For Sr2MgMoO6 (I4/m), the mean nearest-neighbour distance should come to 2.0534 Å, within 0.0006 Å. Calculations with r2SCAN+D3(BJ) in the unnamed plane-wave code determine the strain along [100] under uniaxial stress needed. Calculations are available only at the following settings: -2.4, -1.2, 0, +1.2 and +2.4 %.

A first calculation at 0 % yields 2.0623 Å. So far the result is too high. It is known that stretching a crystal usually moves its atoms apart. The search therefore continues with −2.4 % and obtains 2.0532 Å.

The result is close enough to the target of 2.0534 Å, and the search stops here. The runs, interpolated, give about −2.35 % as the setting for exactly 2.0534 Å.